The question: at which strain along [1-100] under uniaxial stress does the volume per atom of Si5SnC6 (R3) reach 11.53 Å³, within 0.01 Å³? Calculations with GFN1-xTB in tblite answer it. Only the settings -2.25, -1.5, -0.75 and 0 % are open to us.

At -1.5 %, the first run yields 11.48 Å³. So far the value is too low. We know that stretching a crystal usually gives it more volume. The search therefore moves to -0.75 %. The result is 11.53 Å³. This falls within the tolerance. No further runs are needed.